Finding a crystal with a given effective electron mass among crystals that contain gallium

Of 12 crystals that contain gallium, one was sought with an effective electron mass of 0.048 mₑ, within 0.010 mₑ. The effective electron mass was calculated candidate by candidate, using PBE+D3 in SIESTA. The crystal structures had been relaxed with PBEsol before these calculations.

For each candidate the minimum direct gap had been calculated before. The table gives these values.

<table>
<tr><th>candidate</th><th>minimum direct gap (eV)</th></tr>
<tr><td>Al3Ga2As3P2 (Imm2)</td><td>1.45</td></tr>
<tr><td>AlGa4Sb5 (R3m)</td><td>0.31</td></tr>
<tr><td>AlGa3O6 (Cm)</td><td>2.70</td></tr>
<tr><td>Al2GaInSb4 (Cm)</td><td>0.54</td></tr>
<tr><td>AlGaIn2Sb4 (I-4)</td><td>0.35</td></tr>
<tr><td>AlGaO3 (R3)</td><td>4.02</td></tr>
<tr><td>AlGaInN3 (P2_1)</td><td>1.86</td></tr>
<tr><td>Ga3AsP2 (P3m1)</td><td>1.34</td></tr>
<tr><td>GaBSbAs (R3m)</td><td>0.99</td></tr>
<tr><td>Ga4InN5 (R-3m)</td><td>0.95</td></tr>
<tr><td>Al2Ga2InP5 (Imm2)</td><td>1.44</td></tr>
<tr><td>MgGa4CdO8 (F-43m)</td><td>2.38</td></tr>
</table>

For crystals that contain gallium, earlier results showed minimum direct gap and effective electron mass rising together: where the minimum direct gap was larger, the effective electron mass was mostly larger as well. The candidates were chosen accordingly. A first calculation on Ga4InN5 gave an effective electron mass of 0.226 mₑ. Above target, so the search went to AlGa4Sb5, whose minimum direct gap of 0.31 eV is smaller. Result: 0.022 mₑ. A linear estimate gave a minimum direct gap of about 0.39 eV for the target. Among the remaining crystals, AlGaIn2Sb4 (0.35 eV) came nearest. It gave 0.023 mₑ. Too low, so a crystal with a larger minimum direct gap was taken next: Al2GaInSb4 (minimum direct gap 0.54 eV). It gave 0.045 mₑ. Its result lay within the tolerance, so this was the crystal looked for. The search ended after four runs.